**Cd8Te6SeS (Pmm2): the share of Cd replaced by Hg required for a given formation energy**

The share of Cd replaced by Hg at which the formation energy of Cd8Te6SeS (Pmm2) reaches −0.487 eV/atom, within 0.020 eV/atom, was determined by calculations with PBE in Quantum ESPRESSO. Calculations are restricted to the settings 0, 37.5, 50, 75 and 100 %, and no others can be run.

At 50 %, the first run gave −0.308 eV/atom. Too high a value was obtained, and one run does not show which way to go. A second run at 100 % gave −0.141 eV/atom. The step took the value further from the target, so 37.5 %, on the opposite side, was tried next. It gave −0.354 eV/atom. Going further in the same direction, a run at 0 % was made, giving −0.481 eV/atom. This agrees with the target of −0.487 eV/atom within the tolerance. In total, four runs were made.